We want to find the biaxial strain in the (110) plane at which HfTiO4 (P-42_1m) has a volume per atom of 11.512 Å³, allowing 0.020 Å³ either way. Each run is a calculation with PET-OMat-S+D3(BJ) in UPET. Runs are available at -2.4, -1.6, -0.8 and 0 % and at no other settings.

The first run, at -1.6 %, gives 11.211 Å³. A value that is too low can be corrected with some basic physics: stretching a crystal usually gives it more volume. So we move to -0.8 %. This gives 11.359 Å³.

Drawing a straight line through the last two results, we expect the target near +0.03 %. We run at 0 %, the closest setting we can use, and get 11.509 Å³. That result is close enough to 11.512 Å³, and we can stop.

It helps to collect all the runs in one place, so the table below gives them in the order they were made.

| strain (%) | volume per atom (Å³) |
|---|---|
| -1.6 | 11.211 |
| -0.8 | 11.359 |
| 0 | 11.509 |